Finding a crystal with the wanted change in volume per atom among barium-doped crystals

Among 9 barium-doped crystals, I wanted one with a change in volume per atom of 1.67 %, to within 0.20 %. The change in volume per atom was calculated with PBEsol in VASP for one candidate at a time. The table below gives the distance to the site's neighbours of each candidate, taken from earlier calculations.

| candidate | crystal structure | defect | mean distance to neighbours (Å) |
|---|---|---|---|
| LaAl6 | P4/nbm | Ba-doped, cell of 28 atoms | 3.28 |
| LaSb | rock salt | Ba-doped, cell of 32 atoms | 3.34 |
| KMgP | P4/nmm | Ba-doped, cell of 24 atoms | 3.54 |
| LiLaSb2 | P4/nmm | Ba-doped, cell of 32 atoms | 3.48 |
| LuYO3 | P3m1 | Ba-doped, +1% biaxial strain in the (0001) plane, cell of 30 atoms | 2.52 |
| SrAg2Si2 | I4/mmm | Ba-doped, cell of 25 atoms | 3.37 |
| LaMg2TaO6 | R-3 | Ba-doped, cell of 40 atoms | 2.60 |
| Rb2PdCl6 | Fm-3m | Ba-doped, cell of 36 atoms | 3.33 |
| CsRbPtI6 | F-43m | Ba-doped, cell of 36 atoms | 3.81 |

For barium-doped crystals, earlier results point to a pattern: a larger distance to the site's neighbours usually comes with a smaller change in volume per atom. That is what I went by here. I began with Ba-doped LaSb and got 1.37 %. Below the target, so I went to a smaller distance to the site's neighbours. Ba-doped LaAl6 (3.28 Å) gives 1.58 %. This crystal fits the target within the tolerance, and I stopped the search after two runs.